Task: tune the pressure until GaSb3As4 (P3m1) has a lattice parameter a of 4.72 Å, within 0.01 Å. All runs are PBEsol in VASP. The available settings are limited to 0, 1, 2 and 3 GPa, and the answer must be sought among these.

First run at 0 GPa: 4.74 Å. 1 GPa is the next setting to try, since the current value is too high and pressure usually shortens the lattice parameters. It comes out at 4.72 Å. Close enough to 4.72 Å, so we're done.